### Thickness of a film with (110) faces needed to reach a target mean nearest-neighbour distance in Si3C (Imm2)

At which thickness of a film with (110) faces does the mean nearest-neighbour distance of Si3C (Imm2) reach 1.896 Å, within 0.002 Å? This is answered here by calculations with PBEsol in GPAW. The data set covers the settings 6.5, 9.7, 12.9 and 16.1 Å and no others.

Run one is made at 12.9 Å. It gives 1.889 Å. The value is below the target. One run alone does not show the direction, so we try 9.7 Å next and obtain 1.878 Å. Since the last step led away from the target, we try the other side, at 16.1 Å, where the value is 1.896 Å. The value is within the tolerance, which completes the search after three runs.